Target longitudinal speed of sound of MoSi2 (I4/mmm) and the corresponding pressure

Calculations with PET-OMAD-S in UPET were used to find the pressure at which MoSi2 (I4/mmm) attains a longitudinal speed of sound of 8.22 km/s, within 0.01 km/s. The settings available for the runs are limited to 0, 1.5, 3, 4.5 and 6 GPa.

The calculation at 6 GPa, the first of the series, gave 8.36 km/s. With the first run placed at the end of the range and its value found to be too high, the settings on one side were excluded. The calculation at 4.5 GPa followed and gave 8.29 km/s. A linear estimate from the last two runs places the target near 3.0 GPa. The run was made at 3 GPa, the closest setting available, and gave 8.22 km/s. The value agrees with the target of 8.22 km/s within the tolerance, and the search was therefore stopped after three runs.